Target: an in-plane stress of −5.0 GPa for KNbO3 (R3m), within 0.5 GPa. Calculations with AM05 in VASP 6.6.1 search over biaxial strain in the (11-20) plane. Available settings for runs: -2, -1, +1 and +2 %, and none in between.

A first calculation at −1 % yields −2.4 GPa. The current value is too high. As more stretching needs more tensile stress, the search steps to −2 % and obtains −5.3 GPa. That meets the target of −5.0 GPa within tolerance. The search stops here, after two runs.